At what biaxial strain in the (010) plane does Ni3Se4 (C2/m) reach a volume per atom of 17.12 Å³, to within 0.04 Å³? Calculations with PBE in VASP 6.6.1 answer this. Any answer must be taken from the settings that can actually be run, which are 0, +1.5, +3 and +4.5 %.

The search begins with a run at 0 %, giving 16.86 Å³. So far the result is too low, and we know that stretching a crystal usually gives it more volume. That points to +3 % as the next setting. It gives 17.42 Å³. On a straight line through the two most recent points, the target would be met at about +1.4 %. The closest available setting, +1.5 %, gives 17.14 Å³. That is within the tolerance, and the search is complete.